**Finding the pressure that gives B6AsN5 (Cm) a chosen volume per atom**

The question here is at which pressure the volume per atom of B6AsN5 (Cm) reaches 6.99 Å³, to within 0.01 Å³. We answer it with r2SCAN calculations in the unnamed plane-wave code. We can run calculations at 0, 4, 8 and 12 GPa and at no other settings.

Starting at 12 GPa, the result is 6.82 Å³. As pressure lowers the volume per atom, and the result so far is too low, 8 GPa is tried next. It yields 6.90 Å³. Drawing a straight line through the last two results puts the target at roughly 3.5 GPa. We therefore run at 4 GPa, the closest setting available, and get 6.99 Å³. This meets the target of 6.99 Å³ within the tolerance, so no further runs are needed.